The question was at which pressure the lattice parameter c of TiSnPb2O6 (Pmm2) reaches 4.1475 Å, to within 0.0060 Å. I've tried to answer it with PBEsol calculations in Quantum ESPRESSO 7.5. The set-up only allows runs at 0, 2, 4, 6 and 8 GPa, so I can't check any intermediate values.

To begin with I did a run at 2 GPa and got 4.1085 Å.

Because pressure usually shortens the lattice parameters, a value that is too low tells you which side of the range to search. I therefore went to 0 GPa and got 4.1501 Å.

That falls within the tolerance, so no further runs were needed.

Exactly 4.1475 Å would, by interpolation between the runs, correspond to about 0.13 GPa.